The goal is a formation energy of -0.5097 eV/atom, within 0.1000 eV/atom. There are 10 crystals that contain titanium to choose from, and each is calculated with PBEsol in VASP only when needed.

The table below lists the mean nearest-neighbour distance of every candidate, taken from earlier calculations.

| candidate | structure | mean nearest-neighbour distance (Å) |
|---|---|---|
| HfTi3Si8 | Amm2 | 2.4970 |
| Ti3WSi4 | Pmmm | 2.5567 |
| TiNi2Ag | Heusler | 2.5676 |
| TiAl2 | fluorite | 2.6619 |
| Ti2SnPbO6 | Pmm2 | 1.9723 |
| ZrTi3CrN5 | Cm | 2.0504 |
| SrTiO3 | Amm2 | 2.0684 |
| BaTiSO2 | Pmm2 | 2.1692 |
| TiVMo | Imma | 2.6600 |
| TiH | P4_2/mmc | 1.8494 |

The choice is guided by earlier results for crystals that contain titanium, where a higher formation energy is mostly found together with a larger mean nearest-neighbour distance. The first candidate is TiAl2, with a formation energy of 0.2761 eV/atom. With the value above the target, HfTi3Si8 is chosen for its smaller mean nearest-neighbour distance of 2.4970 Å. It yields -0.6606 eV/atom. Drawing a straight line through the last two results gives a mean nearest-neighbour distance of about 2.5236 Å. The closest remaining candidate is Ti3WSi4, at 2.5567 Å, which gives -0.4572 eV/atom. Since the result lies within the tolerance, the search is over and this crystal is the one sought.